What thickness of a film with (11-20) faces brings the density of states near the Fermi level of FeNi (R-3m) to 1.00 states/eV per atom, within 0.01 states/eV per atom? This was settled by calculations with PBE, using SIESTA. Structural relaxation had been carried out beforehand with PBEsol. The answer has to be looked for among 3.7, 4.9, 6.2 and 7.4 Å, since runs are possible at these settings only.

First, a run at 4.9 Å was made, giving 1.04 states/eV per atom. Too high a value was obtained, and one run does not show which way to go. A second run at 3.7 Å gave 1.20 states/eV per atom. The step took the value further from the target, so 7.4 Å, on the opposite side, was tried next. It gave 1.00 states/eV per atom. This agrees with the target of 1.00 states/eV per atom within the tolerance. In total, three runs were made.